**ZrSiC2 (P3m1): determination of the biaxial strain in the (0001) plane required for a specified band gap**

This memo sets out a search for the biaxial strain in the (0001) plane giving ZrSiC2 (P3m1) a band gap of 0.480 eV within 0.020 eV, using rVV10 calculations in VASP. The geometries used here are those obtained from an earlier relaxation with r2SCAN. Only the settings -1.5, -0.75, 0, +0.75 and +1.5 % are available for calculation.

A first calculation at 0 % yields 0.391 eV. This is too low, and a single run does not show which way to go, so a second run was made at +0.75 %. It gives 0.478 eV. That is close enough to the target, and the search stops at this point.